Searching crystals that contain oxygen for a wanted effective electron mass

Among 11 crystals that contain oxygen, the task is to find one with an effective electron mass of 1.164 mₑ, within 0.030 mₑ. Candidates were run with TPSS in VASP, one by one. The crystal structures were relaxed beforehand with PBE, a different method from the one used for the values here. Previous calculations already provide the minimum direct gap for all candidates. They are collected in the table.

```
candidate          structure  minimum direct gap (eV)
AgSn2SbO6                 R3                      1.7
NbBiO4                  Cmmm                      1.4
TiO2                  P6_222                      3.5
SrZrO3      cubic perovskite                      3.8
Ta3SbO10                  Pm                      2.4
AlInCdO4                 R3m                      1.1
Li2TaSbO6                 R3                      3.5
AlInO3                   R32                      2.7
ZrHf3O8                P-4m2                      4.5
ZrHf2GeO8               Amm2                      2.6
AlIn2Cu3O6              C2/m                      1.2
```

Earlier data on crystals that contain oxygen point the way here. Those with a larger minimum direct gap mostly show a larger effective electron mass.

First in line is AlIn2Cu3O6. Its effective electron mass is 0.498 mₑ. The value falls short, which points to a crystal with a larger minimum direct gap. Next is TiO2 (3.5 eV), giving 1.176 mₑ. So this is the crystal we were after, and no further candidates need checking.